This search covers 13 crystals that contain sulfur. It looks for a band gap of 1.98 eV, within 0.10 eV. Each run is a PBE0@PBE calculation in GPAW 26.7.0 for a single candidate. Each crystal structure was first relaxed with PBEsol. The present values were calculated afterwards. The following table gives each candidate with its mean atomic mass, known beforehand.

| candidate | structure | mean atomic mass (u) |
|---|---|---|
| Zn2Cd2SeS3 | P3m1 | 66 |
| AgGaS2 | P-4m2 | 60 |
| GeSnTeS | P4mm | 88 |
| Bi2SCl2O | P-4m2 | 89 |
| Pb4TeSe2S | C2/m | 143 |
| Mg3HgSeS3 | P3m1 | 56 |
| PbS | rock salt | 120 |
| LiGaS2 | P3m1 | 35 |
| BeCd2S3 | P3m1 | 55 |
| ZnCd3S4 | P-43m | 66 |
| Zn3CdTe2S2 | Cmm2 | 78 |
| MgGa2Se2S2 | C2 | 55 |
| BeS | zinc blende | 21 |

Among crystals that contain sulfur, a higher mean atomic mass mostly goes with a smaller band gap. Earlier results show this. The search uses it as a guide.

1. The search starts with MgGa2Se2S2. The calculated band gap is 3.95 eV.
2. The last result is too high. A crystal with a higher mean atomic mass is next. This is Bi2SCl2O, with a mean atomic mass of 89 u. It gives 2.95 eV.
3. Linear estimate: mean atomic mass of about 122 u. Nearest remaining candidate: PbS, at 120 u. Result: 1.39 eV.

After three runs, the search is closed without a result. By the guiding rule and the values obtained, the wanted crystal should have a mean atomic mass between 89 u and 120 u. No remaining candidate has a mean atomic mass in that range. The nearest value came from PbS, at 1.39 eV.